Band gap across crystals that contain yttrium: finding a crystal with a set value

Problem: which of 9 crystals that contain yttrium has a band gap of 2.74 eV, within 0.20 eV? The band gap is calculated for one candidate at a time with r2SCAN0 in VASP. Before these calculations, all structures were relaxed with a different method, r2SCAN. We start from the mean atomic mass, which is known for all candidates:

```
candidate            mean atomic mass (u)
YN (P6_3/mmc)                          51
Y6ScGaN8 (P2/m)                        48
Y3InN4 (R-3m)                          55
Li2YSbSe4 (P2/m)                       68
Y2CN2O2 (P-3m1)                        36
LuYScAlO6 (R3)                         43
Y6ScInN8 (P2/m)                        50
Li2YSbTe2Se2 (P2/m)                    80
YAlBN3 (P3m1)                          28
```

Here we rely on earlier results for crystals that contain yttrium, in which a higher mean atomic mass mostly goes together with a smaller band gap.

To start, we take Y2CN2O2, which gives 6.10 eV. To bring the result down, the search picks a crystal with a higher mean atomic mass: Li2YSbSe4 (68 u). It gives 2.44 eV. As the value falls short of the target, the next candidate should have a lower mean atomic mass. This is YN, at 51 u, which gives 2.68 eV. Here we have found the crystal in question, and no further run is needed.